### Crystals of two elements: locating a crystal with a prescribed Drude plasma energy

From 13 crystals of two elements, a crystal with a Drude plasma energy of 8.372 eV, within 0.200 eV, was sought. Each candidate was calculated individually with PBE+rVV10L in VASP 6.6.1. Earlier calculations had given the Fermi velocity of every candidate. These values are collected in the following table.

\begin{tabular}{lrr}
\hline
candidate & structure & mean Fermi velocity (×10⁵ m/s) \\
\hline
TaB2 & P6/mmm & 8.6 \\
TiAl & P4/mmm & 3.7 \\
ScCd & CsCl type & 3.3 \\
SnSb & rock salt & 13.3 \\
TaAl3 & I4/mmm & 3.4 \\
ScRu & CsCl type & 5.2 \\
NbC & WC type & 3.6 \\
ScAg & CsCl type & 4.4 \\
SnAs & rock salt & 14.5 \\
Al2Pt & antifluorite & 9.9 \\
SnP & rock salt & 13.7 \\
MoB2 & P6/mmm & 6.4 \\
NbB2 & P6/mmm & 8.2 \\
\hline
\end{tabular}

Earlier results for crystals of two elements showed that those with a higher Fermi velocity mostly had a higher Drude plasma energy. This guided the choice of candidates.

1. Starting with TaB2, we obtained 9.055 eV.
2. The next candidate, NbB2, was chosen for its lower Fermi velocity of 8.2 ×10⁵ m/s, because the previous value was too high. It gave 8.441 eV.

With this result, the crystal that was looked for had been found.